Our task is to find the biaxial strain in the (001) plane at which Ba2ZrTiO6 (P4mm) has an in-plane stress of -6.91 GPa, within 0.60 GPa. Calculations with PET-OMAD-S, run in UPET 0.3.1, will answer it. The choice is restricted to -2, -1, +1 and +2 %, since these are the only settings at which a run can be made.

Our first calculation is made at +1 %. It gives 3.03 GPa. So far the value is too high. Physics gives a clear hint here: more stretching needs more tensile stress. Following that hint, we move to -1 % and obtain -3.31 GPa. Drawing a straight line through the last two results, we expect the target at roughly -2.1 %. We run at -2 %, the closest available setting, and obtain -6.83 GPa. This result lies within the tolerance, which completes the search.